It was to be found at which pressure the minimum direct gap of Al2CdS4 (I-4) comes to 3.140 eV, within 0.020 eV. For this, calculations were run with PBE in GPAW 26.7.0. Calculations are restricted to the settings 0, 2, 4 and 6 GPa, and no others can be run.

The search was started at 0 GPa, where 2.786 eV was obtained.

Since the first run already used an extreme setting and its value came out too low, the search could only continue in one direction. The next run was made at 4 GPa, which gave 3.061 eV.

A straight line through the last two runs reaches the target at about 5.1 GPa. The nearest available setting, 6 GPa, was run next and gave 3.135 eV.

This lies within the tolerance, and the search was stopped after three runs.